**The pressure required for a chosen volume per atom in Cs4Au6S5 (P31m)**

In this exercise, the pressure is varied until the volume per atom of Cs4Au6S5 (P31m) equals 33.559 Å³ within 0.200 Å³. The values are calculated with r2SCAN using the unnamed code. Only the settings 0, 0.5, 1 and 2 GPa may be used for runs. Intermediate values are not accessible.

The calculation at 1 GPa, our starting point, gives 31.403 Å³.

We know from physics that pressure lowers the volume per atom. With the present value too low, the appropriate next setting is 0 GPa, and the calculation there gives 33.449 Å³. The result is within the tolerance, so the target of 33.559 Å³ is met and no further runs are needed.